To find which of 12 crystals that contain magnesium comes within 2 GPa of a shear modulus of 44 GPa, I ran PBE in the unnamed plane-wave code for one candidate at a time.

Previous calculations provide the mean nearest-neighbour distance for all candidates, as follows:

| candidate | mean nearest-neighbour distance (Å) |
|---|---|
| Li4Mg3Bi (Im-3m) | 2.985 |
| MgZn2Cd3O6 (P3m1) | 2.045 |
| Mg2HfSiO6 (R3) | 1.896 |
| Li2MgZnAg4 (R-3m) | 2.732 |
| MgAu2SiS4 (Pmn2_1) | 2.244 |
| MgTe (wurtzite) | 2.817 |
| Mg4TeSe3 (R3m) | 2.618 |
| Mg3In (Cu3Au type) | 3.185 |
| MgZnO2 (Pmc2_1) | 1.988 |
| Mg3Sn (Cmmm) | 3.170 |
| MgZnGe2O6 (R3) | 1.922 |
| MgAlInS4 (Imma) | 2.480 |

Earlier results for crystals that contain magnesium point to a rule that holds for most of them: a larger mean nearest-neighbour distance goes with a lower shear modulus. The candidates were picked on that basis.

The search begins with Li4Mg3Bi, whose shear modulus is 19 GPa. Since the value is too low, the next choice is MgAlInS4, whose mean nearest-neighbour distance is smaller at 2.480 Å. The result is 29 GPa. Too low. I moved to a smaller mean nearest-neighbour distance with MgAu2SiS4 (2.244 Å), which gives 7 GPa. Contrary to expectation from mean nearest-neighbour distance, the result for MgAu2SiS4 lies further from the target. The search continues with another candidate. Since the value is too low, the next choice is Mg2HfSiO6, whose mean nearest-neighbour distance is smaller at 1.896 Å. The result is 88 GPa. The last two results give a linear estimate of about 2.085 Å for the mean nearest-neighbour distance. Among the remaining candidates, MgZn2Cd3O6 is nearest at 2.045 Å. It gives 26 GPa. The linear estimate from the last two results is a mean nearest-neighbour distance of about 2.002 Å. The closest remaining candidate is MgZnO2, at 1.988 Å, giving 44 GPa. So this crystal is the one that was wanted, and no further candidates need to be checked.